For NiRuSi4 (R-3m), we search for the pressure that gives a volume per atom of 13.54 Å³, with a tolerance of 0.03 Å³. The calculations use r2SCAN in VASP. You can pick from 0, 2.5, 5 and 7.5 GPa, and no other settings are possible for the runs.

The first setting is 0 GPa, which gives 13.93 Å³. We know that pressure lowers the volume per atom. With the current value too high, that points towards 2.5 GPa, and the run there gives 13.73 Å³. Drawing a straight line through the last two results, the target lies near 4.9 GPa. The nearest available setting, 5 GPa, gives 13.55 Å³. This value is close enough to the target, and we stop after three runs.